This search looks for the strain along [100] under uniaxial stress at which the volume per atom of ScNbVMo (Pm) comes to 16.46 Å³, within 0.01 Å³. Each run uses PET-OMAD-S in UPET. Only the values 0, +0.75, +1.5 and +2.25 % can be sampled in the calculations.

We start at 0 %. The result is 16.39 Å³.

The value is too low at this point. We moved to +1.5 %, since stretching a crystal usually gives it more volume. The new value is 16.46 Å³.

This meets the target of 16.46 Å³ within the tolerance. The search ends.